# Finding the biaxial strain in the (001) plane at which Li2CdSnS4 (Pmn2_1) reaches a target volume per atom

Using the unnamed code with PBEsol, the search determines the biaxial strain in the (001) plane at which the volume per atom of Li2CdSnS4 (Pmn2_1) equals 23.3 Å³, within a tolerance of 0.1 Å³. Calculations are limited to a fixed set of settings, namely 0, +1.2, +2.4 and +3.6 %.

At 0 %, the starting point, the result is 22.3 Å³. The value obtained so far is too low. Because stretching a crystal usually gives it more volume, the search moves to +2.4 %, which gives 23.0 Å³. A linear estimate based on the last two runs gives about +3.4 %, and the run at the nearest available setting, +3.6 %, results in 23.3 Å³. This result lies within the tolerance around the target of 23.3 Å³, so the search stops here after three runs.

For reference, the runs described so far are listed below in the order in which they were performed.

```
strain (%),volume per atom (Å³)
0,22.3
2.4,23.0
3.6,23.3
```